### Dependence of the volume per atom of CdSe (zinc blende) on pressure

Calculations with LDA in the unnamed code are used to find the pressure at which CdSe (zinc blende) attains a volume per atom of 26.13 Å³, to within 0.20 Å³. Runs can be carried out at -2, -1, 0, 0.9, 2.1, 4.5, 9, 22.5 and 30 GPa, and at no other setting.

Starting at -1 GPa, the calculation returns 27.60 Å³. It is known that pressure lowers the volume per atom. As the result so far is too high, the search moves to 2.1 GPa, where the value is 26.21 Å³. This is within the tolerance, and the search ends after two runs.